This entry records a search for the strain along [11-20] under uniaxial stress at which AlGaIn2P4 (R3m) has a mean nearest-neighbour distance of 2.4225 Å, to within 0.0010 Å. All runs use PBE in VASP 6.6.1. The accessible settings are limited to -2.4, -1.2, 0, +1.2 and +2.4 %, and the answer is therefore confined to these values.

Starting at 0 %, the calculation yielded 2.4303 Å. The present result is too high, and because stretching a crystal usually moves its atoms apart, the appropriate side of the range is clear. The next run, at -2.4 %, returned 2.4207 Å. The target is enclosed by the runs at -2.4 % and 0 %. A run at -1.2 %, which lies between them, gave 2.4255 Å. The target of 2.4225 Å is bracketed by the results for -2.4 % and -1.2 %, which are neighbours among the available settings. Both miss the tolerance, so no setting is accepted. The result for -2.4 % is the closest, at 2.4207 Å. By linear interpolation the target would be reached at about -2.0 %.